My target is a density of states near the Fermi level of 0.432 states/eV per atom for InPd2Sb (Pmma), with a tolerance of 0.005 states/eV per atom. I vary the biaxial strain in the (010) plane and calculate each setting with PBE in VASP. Runs are possible only at -2, -1, 0, +1 and +2 %, so the answer has to come from these settings.

At +2 % I get 0.497 states/eV per atom. Since the first value, taken at one end of the available settings, was too high, the remaining candidates all lie on a single side. Next comes +1 %, and it gives 0.481 states/eV per atom. From a straight line through the two most recent points, the target should be near −2.1 %. Running at −2 %, the closest available setting, gives 0.407 states/eV per atom. A straight line through the last two runs reaches the target at about −1.0 %. The nearest available setting is −1 %, which gives 0.430 states/eV per atom. This result lies within the tolerance, and I ended the search at this point.

I have collected every run mentioned above in the following table, in the order in which I made them.

\begin{tabular}{lr}
\hline
strain (\%) & DOS within 0.2 eV of the Fermi level (states/eV per atom) \\
\hline
2 & 0.497 \\
1 & 0.481 \\
-2 & 0.407 \\
-1 & 0.430 \\
\hline
\end{tabular}